### Searching among crystals that contain silicon for a chosen Debye temperature

We want a crystal with a Debye temperature of 611.2 K, to within 10.0 K, from a list of 10 crystals that contain silicon. The calculations, with PET-MAD-S 1.6 in UPET, go one candidate at a time. Earlier calculations already provide the volume per atom of each candidate, as listed below.

```
candidate             volume per atom (Å³)
NbMoSi3C5 (Cm)                      11.607
Mo2Si3Ge (P4mm)                     13.705
Mg2Si (antifluorite)                21.137
ZrHfTa2Si2 (Fmm2)                   17.306
V3W2MoSi3 (I4mm)                    13.859
W3MoSi8 (Immm)                      13.312
Ti8Si7Ge (Fmmm)                     14.690
LuIn2Si (P4/mmm)                    21.308
SiGe3 (P-4m2)                       22.131
Si3Sn (P-4m2)                       23.483
```

For crystals that contain silicon, earlier results suggest a useful rule: where the volume per atom is larger, the Debye temperature is mostly lower. This helps decide which candidate to try. Starting with Mg2Si, we find a Debye temperature of 588.1 K. Too low, so we move to a smaller volume per atom. The choice is ZrHfTa2Si2, whose volume per atom is 17.306 Å³, and its result is 369.2 K. With ZrHfTa2Si2, the value went the wrong way despite the rule of thumb. Clearly the volume per atom is not the only factor, and the search continues. To bring the value up toward the target, we take NbMoSi3C5, with a smaller volume per atom of 11.607 Å³. Its result is 608.7 K. That result lies within the tolerance, which makes this crystal the one being sought. The search ends after three runs.